# Zn4Te3Se (P-43m): steering its formation energy with the share of Te replaced by S

For Zn4Te3Se (P-43m), the goal is a formation energy of -0.3480 eV/atom, with a tolerance of 0.0200 eV/atom. The setting to vary is the share of Te replaced by S, and each run is a PBEsol+D3(BJ) calculation in SIESTA 5.4.2. The available runs cover 0, 33.3, 66.7 and 100 % and nothing in between.

Starting from 66.7 %, the calculation gives -0.5090 eV/atom. To see which way the value moves after a first result that is too low, we add a run at 0 % and obtain -0.2154 eV/atom.

A linear estimate based on the last two runs lands at about 30 %, so the next run uses 33.3 %, the nearest available setting. It gives -0.3498 eV/atom. This result falls inside the tolerance, and the search stops here.